The following runs, performed with PET-MAD-S 1.6+D3(BJ) in UPET 0.3.1, seek the pressure that brings the volume per atom of Zr3Hf2O10 (R-3m) to 10.78 Å³, with a tolerance of 0.01 Å³. Calculations are available only at the following settings: 0, 2, 4 and 6 GPa.

Starting at 6 GPa, the value obtained is 10.55 Å³.

So far the result is too low. It is known that pressure lowers the volume per atom. The search therefore moves to 2 GPa, which yields 10.70 Å³.

A straight line through the last two runs reaches the target at about -0.1 GPa. The nearest available setting is 0 GPa, which gives 10.78 Å³.

This value meets the target of 10.78 Å³ within the tolerance, which concludes the search.

For reference, all runs are summarised below in chronological order.

```
pressure (GPa)  volume per atom (Å³)
6                              10.55
2                              10.70
0                              10.78
```